# Which of the crystals that contain tantalum has the wanted volume per atom

Which of 12 crystals that contain tantalum has a volume per atom of 18.59 Å³, within 0.40 Å³? To find out, the volume per atom is calculated with PBE in VASP 6.6.1 for one candidate at a time.

For every candidate we already know the mean atomic mass, as given in the following table.

| candidate | structure | mean atomic mass (u) |
|---|---|---|
| TaBi | Imm2 | 195 |
| TaGe3 | I4/mmm | 100 |
| Ta3N4 | Pm-3m | 86 |
| Ta4N | P-43m | 148 |
| Ta3N | P-62m | 139 |
| Ta2Br | cubic Laves | 147 |
| Ta2NbO3 | P6/mmm | 84 |
| Ta2Si | P6/mmm | 130 |
| Ta2Au | I4/mcm | 186 |
| Li2TaO3 | I4/mmm | 40 |
| Li4TaO | Cmmm | 37 |
| KTaO3 | P6/mmm | 54 |

Among crystals that contain tantalum, a higher mean atomic mass mostly goes with a larger volume per atom, as earlier results show. This tells us which candidates to try first.

Our first calculation is for Li2TaO3, and the result is 9.69 Å³. This is too low, so the next candidate should have a higher mean atomic mass. We take Ta2Si, with a mean atomic mass of 130 u, and obtain 17.06 Å³. The linear estimate from the last two results is a mean atomic mass of about 149 u. Among the remaining crystals, Ta4N, with 148 u, is nearest, and its value is 17.14 Å³. Since the value is too low, we choose Ta2Au, which has a higher mean atomic mass of 186 u. The calculation yields 18.42 Å³. The result agrees with the target within the tolerance, so the search ends with this crystal.